For BaSrRuO4 (I4mm), which biaxial strain in the (001) plane brings the volume per atom to 14.726 Å³? We accept a result within 0.030 Å³. Calculations are done with PET-MAD-S 1.6, using UPET 0.3.1. The setting is limited to a fixed set. It can take -1, 0, +1 and +2 %, and nothing in between.

At 0 %, the first run gives 14.355 Å³.

So far the value is too low. Physics helps here: stretching a crystal usually gives it more volume. The next run therefore uses +2 % and gives 14.737 Å³.

That is close enough to 14.726 Å³. We stop here.

Interpolated between runs: 14.726 Å³ at about +1.94 %.